### Screening crystals that contain oxygen by effective electron mass

Which of 12 crystals that contain oxygen has an effective electron mass of 1.82 mₑ, within 0.07 mₑ? We calculate the effective electron mass for one candidate at a time with PBE in VASP. Each candidate's band gap, taken from earlier calculations:

```
candidate            band gap (eV)
CsZr2BiO6 (P4/mmm)            1.97
CaNiO2 (R-3m)                 1.18
Sc2AlBiO6 (R32)               1.70
SrHfAl2O6 (P4/mmm)            2.14
MgZn2CdO4 (R3m)               0.53
SnO2 (C2/c)                   1.00
MgZnGa4O8 (F-43m)             2.63
NaNO3 (R3m)                   2.59
Li2MgTa2O7 (I4/mmm)           2.17
Zr2HfGe3O9 (P-3m1)            1.93
Al2In2CdHgO8 (Pm)             0.50
La2ScTaO7 (Cmmm)              2.70
```

Earlier results for crystals that contain oxygen link the two properties: a larger band gap usually means a larger effective electron mass. We use this to choose.

Starting with CsZr2BiO6, we obtain 0.38 mₑ. Since the value is too low, the next candidate has a larger band gap. That is La2ScTaO7, with 2.70 eV. Its result is 1.87 mₑ. That matches the target of 1.82 mₑ. The search ends here.